Calculations with PET-MAD-S 1.6 in UPET are used to find the biaxial strain in the (001) plane at which the density of MgF2 (rutile) comes to 3.13 g/cm³, within 0.01 g/cm³. Only the settings -1.5, 0, +1.5 and +3 % are available for the runs.

A first run was made at 0 %, giving 3.19 g/cm³. Because stretching a crystal usually lowers its density, a value that is too high indicates on which side the next setting should lie. The run is therefore made with +1.5 %. It gives 3.13 g/cm³. This agrees with the target of 3.13 g/cm³ within the tolerance. The search is therefore completed, after two runs.